Candidates: 8 crystals that contain rubidium. Wanted: a minimum direct gap of 3.44 eV, allowing 0.09 eV. Each is calculated in turn with LDA in SIESTA 5.4.2.

The mean atomic mass of each candidate is already known:

| candidate | mean atomic mass (u) |
|---|---|
| RbMgF3 (cubic perovskite) | 33 |
| RbNaPb2I6 (P4/mmm) | 128 |
| RbYS2 (R-3m) | 60 |
| RbNaPb2Cl6 (P4/mmm) | 74 |
| RbLiSe (P4/nmm) | 57 |
| RbAlO2 (Fd-3m) | 36 |
| RbNaPb2Br6 (P4/mmm) | 100 |
| RbH (rock salt) | 43 |

Guide for the search: among crystals that contain rubidium, the mean atomic mass and the minimum direct gap have mostly moved in opposite directions in earlier results, a higher mean atomic mass going with a smaller minimum direct gap. First candidate: RbNaPb2Cl6, minimum direct gap 1.64 eV. Too low, so next a crystal with a lower mean atomic mass: RbAlO2 (mean atomic mass 36 u), which gives 3.45 eV. Match found: this is the crystal that was looked for. Search closed.